Using VASP 6.6.1 and PBEsol, we sought the pressure at which the band gap of NaSbF6 (Fm-3m) comes to 5.13 eV, with a tolerance of 0.02 eV. Runs are available only at 0, 2.5, 5 and 10 GPa.

Starting at 5 GPa, we obtain 5.26 eV.

That is too high, and one run does not show which way to go, so a second run follows at 0 GPa. It gives 5.02 eV.

A straight line through the last two runs reaches the target near 2.3 GPa. The nearest available setting, 2.5 GPa, gives 5.14 eV.

That is within tolerance, so no further run is needed. The search took three runs.